# Screening crystals that contain gallium for a given minimum direct gap

The aim is to find, among 10 crystals that contain gallium, one whose minimum direct gap equals 0.31 eV within 0.02 eV. Candidates are calculated one at a time with LDA, using CP2K. The geometries entering these calculations had been relaxed with PBE+D3(BJ). The candidates and their known mean atomic mass are as follows.

<table>
<tr><th>candidate</th><th>structure</th><th>mean atomic mass (u)</th></tr>
<tr><td>Ga3In5Se6S2</td><td>P3m1</td><td>82.58</td></tr>
<tr><td>Ga4TeSe2S</td><td>R3m</td><td>74.56</td></tr>
<tr><td>Ga3Se2S</td><td>Cm</td><td>66.53</td></tr>
<tr><td>Ga3TeSe2</td><td>Cm</td><td>82.45</td></tr>
<tr><td>Ga3InSe3S</td><td>P3m1</td><td>74.12</td></tr>
<tr><td>GaInS2</td><td>R3m</td><td>62.17</td></tr>
<tr><td>AlGaIn4Se3S3</td><td>Cm</td><td>74.09</td></tr>
<tr><td>GaInS2</td><td>P6_3mc</td><td>62.17</td></tr>
<tr><td>GaIn3Se3S</td><td>P3m1</td><td>85.39</td></tr>
<tr><td>GaInSe2</td><td>P6_3mc</td><td>85.62</td></tr>
</table>

Earlier results for crystals that contain gallium link a higher mean atomic mass to a smaller minimum direct gap in most cases, and the candidates are chosen accordingly.

1. The first candidate is GaIn3Se3S, with a calculated minimum direct gap of 0.18 eV.
2. To raise the result, we select Ga3TeSe2, with a lower mean atomic mass of 82.45 u. Its value is 0.36 eV.
3. Drawing a straight line through the last two points gives a mean atomic mass of about 83.27 u for the target. Ga3In5Se6S2, with 82.58 u, is the nearest of those left and gives 0.30 eV.

This crystal is therefore the one sought, found after three runs.